Sought is a crystal among 14 crystals of space group P2_1/m whose minimum direct gap lies within 0.2 eV of 1.0 eV. Calculations use PBEsol in VASP 6.6.1, one candidate after another. The formation energy of each candidate is known from earlier calculations:

\begin{tabular}{lr}
\hline
candidate & formation energy (eV/atom) \\
\hline
MgZnCdO3 & -1.71 \\
AgBi2S3Br & -0.42 \\
Sc2Si2O7 & -3.21 \\
LuScO3 & -3.66 \\
PbTiO3 & -2.39 \\
BaSO3 & -2.32 \\
Ag3SnP7 & -0.08 \\
MgCd3S4 & -0.76 \\
TaVO5 & -2.60 \\
ZrTiSe4 & -1.15 \\
K2SiSnCO7 & -2.06 \\
CsPH2O4 & -1.95 \\
BaTeO3 & -2.03 \\
BaSeO3 & -2.00 \\
\hline
\end{tabular}

Guide for the choice: in earlier results for crystals of space group P2_1/m, the minimum direct gap is mostly smaller where the formation energy is higher.

1. The first candidate is K2SiSnCO7, with a minimum direct gap of 3.3 eV.
2. Since the value is too high, the search moves to a higher formation energy. The choice is MgCd3S4 (-0.76 eV/atom), which gives 0.7 eV.
3. Drawing a straight line through the last two results gives a formation energy of about -0.91 eV/atom for the target. Next, then, is ZrTiSe4 (-1.15 eV/atom), with 0.2 eV.
4. With ZrTiSe4, the result moved away from the target, which the rule of thumb did not predict. Formation energy is not everything, and the search continues. To bring the value up, MgZnCdO3 is taken next, since its formation energy is lower (-1.71 eV/atom). The result is 1.1 eV.

Here the crystal meets the target of 1.0 eV, and no further candidates need checking.